The aim is the thickness of a hydrogen-capped film with (110) faces at which SnC (zinc blende) has an ionisation energy of 4.534 eV, within 0.020 eV. Runs with PBE in GPAW are used to find it. Runs are available only at 3.6, 5.4, 7.2 and 9 Å.

The run at 3.6 Å comes first and gives 5.021 eV. The starting setting lay at the limit of the range, and its value exceeded the target. All remaining candidates lay on one side of it. 5.4 Å was tried next and gave 4.719 eV. Since the target was not yet reached, the search goes further to 7.2 Å, which gives 4.607 eV. Continuing in the same direction, the next run at 9 Å gives 4.541 eV. The target of 4.534 eV is met within the tolerance, and the search is complete.